The question is which of 16 crystals that contain magnesium has a band gap of 3.1 eV, within 0.1 eV. It is answered by calculating the band gap of the candidates one by one, with PBE in GPAW. A different method, r2SCAN, had been used to relax the crystal structures before these calculations were made. Each candidate has a known mean atomic mass, and these values are listed in the following table.

| candidate | structure | mean atomic mass (u) |
|---|---|---|
| MgHgSe2 | R3m | 95.7 |
| Mg3CdO4 | Pm-3m | 31.2 |
| Mg5ZnO6 | P31m | 23.6 |
| Mg3ZnBe2Cd2S8 | P2 | 39.9 |
| Mg2ZnCdSe2S2 | C2/m | 56.1 |
| MgBeCd2S4 | P3m1 | 48.3 |
| Mg2SeS | Cm | 39.9 |
| Mg2ZnCdSe2S2 | Cm | 56.1 |
| MgZn3O4 | Pm | 35.6 |
| MgCd2SnS4 | P3m1 | 62.0 |
| CsMgBr3 | R-3m | 79.4 |
| MgTi2ZnO6 | C2/c | 28.1 |
| MgZnSi2O6 | C2/c | 24.2 |
| MgZn4CdO6 | Cm | 41.2 |
| MgZn2CdTe2Se2 | Cmm2 | 85.1 |
| MgCdHg8Se10 | P3m1 | 126.6 |

In earlier results for crystals that contain magnesium, crystals with a higher mean atomic mass mostly showed a smaller band gap. Candidates are therefore picked with this trend in mind.

1. The search is started with MgCdHg8Se10. Its band gap comes out as 0.0 eV.
2. The result lies below the target. For this reason Mg2ZnCdSe2S2 (C2/m) is taken next, as its mean atomic mass is lower (56.1 u). A value of 0.6 eV is obtained.
3. The value is too low. The next candidate is therefore Mg5ZnO6, whose mean atomic mass of 23.6 u is lower, and 3.1 eV is found for it.

So the answer is Mg5ZnO6: its result of 3.1 eV meets the target.